Determination of the strain along [001] under uniaxial stress at which BiSCl (Pnma) attains a given minimum direct gap

The question to be answered is at which strain along [001] under uniaxial stress the minimum direct gap of BiSCl (Pnma) reaches 2.55 eV, within 0.01 eV. It is answered by calculations with HSE06@PBE in GPAW 26.7.0. Prior to these calculations, each crystal structure was relaxed with PBE+D3(BJ). Only a limited set of settings is available for the calculations, namely 0, +1.5, +3 and +4.5 %.

First, the calculation is carried out at 0 %. The result is 2.52 eV. A result that is too low was obtained at the extreme setting used first. Hence only the settings on the remaining side need be considered. With +3 %, the value 2.60 eV is found.

Drawing a straight line through the two most recent results places the target at about +1.1 %. The calculation is carried out at +1.5 %, the setting closest to this, giving 2.56 eV. The result agrees with the target within the tolerance, so the search is stopped after three runs.